For Mg2Si (antifluorite), the mean nearest-neighbour distance is to be brought to 2.89 Å, within 0.02 Å, by choosing the share of Si replaced by Sn. Calculations with PBEsol in VASP at different settings settle the question. Calculations are available only at 0, 25, 50, 75 and 100 %, so the answer has to be chosen from among these settings.

Starting at 50 %, the result is 2.80 Å. This is too low, and with a single run it is not clear which way to go, so a second run is made at 100 %. It gives 2.92 Å. Since the results at 50 % and 100 % bracket the target, we choose 75 %, which lies between them, and obtain 2.83 Å. Although 2.89 Å falls between the results for the neighbouring settings 75 % and 100 %, neither of them comes within the tolerance, so the search ends without a match. Of the two, 100 % comes closest with 2.92 Å, and interpolating linearly between them puts the target near 92 %.